**Volume per atom of GaInAs2 (P-4m2) as a function of biaxial strain in the (001) plane, and where it meets the target**

We want to know at which biaxial strain in the (001) plane the volume per atom of GaInAs2 (P-4m2) comes to 25.653 Å³, give or take 0.030 Å³. The calculations were done with r2SCAN in VASP. I should say that runs are possible at -1, -0.5, 0, +0.5 and +1 % and at nothing in between.

The first run was at -1 %, with a result of 25.262 Å³.

The value so far is too low. Since stretching a crystal usually gives it more volume, the next setting belongs on the side that corrects this, so I tried -0.5 %, which gives 25.397 Å³.

A linear estimate from the last two runs gives about +0.45 %. The next run was therefore at +0.5 %, the nearest available setting, with a result of 25.667 Å³.

This result is close enough to 25.653 Å³, so no further runs are needed. The search took three runs in total.